At which thickness of a film with (010) faces does the work function of Al3Cu (C2/m) come to 4.098 eV, within 0.020 eV? Calculations with PBEsol in VASP answer this. Runs are available only at the following settings: 4.2, 5.6, 6.9 and 8.3 Å.

The search starts at 5.6 Å, which gives 4.418 eV. The value is above the target, and a single run cannot tell the direction. A second run at 4.2 Å gives 4.439 eV. That moved away from the target. The next run therefore goes to the other side, to 8.3 Å, and gives 4.110 eV. This is close enough to 4.098 eV, so no further runs are needed.

The following table gathers every run described so far, listed in the order they were done.

```
thickness (Å)	work function (eV)
5.6	4.418
4.2	4.439
8.3	4.110
```